Finding the biaxial strain in the (001) plane that gives GaAs (zinc blende) a prescribed mean nearest-neighbour distance

The question to be answered is at which biaxial strain in the (001) plane the mean nearest-neighbour distance of GaAs (zinc blende) reaches 2.496 Å, within 0.001 Å. It is answered by calculations with PBE in Quantum ESPRESSO. Calculations can be carried out at the following settings only: -1.5, -0.75, 0, +0.75 and +1.5 %.

A first run is made at 0 %, and a value of 2.489 Å is obtained. It is known that stretching a crystal usually moves its atoms apart. With the current value too low, the setting is therefore moved to +0.75 %, and 2.496 Å is obtained. The target of 2.496 Å is thus met within the tolerance, and the search is complete after two runs.